Question: at which biaxial strain in the (001) plane does the density of GeO2 (rutile) reach 6.10 g/cm³, within 0.01 g/cm³? Calculations with PBE in Quantum ESPRESSO 7.5 answer it. Runs are possible only at -3, -2, -1 and 0 %.

We start at 0 % and get 5.93 g/cm³. The current result is too low. It is known that stretching a crystal usually lowers its density. This points to −1 %, which gives 6.02 g/cm³. The linear estimate from the last two runs is about −1.9 %. We run at −2 %, the closest available setting, and get 6.10 g/cm³. That is within the tolerance. The search ends after three runs.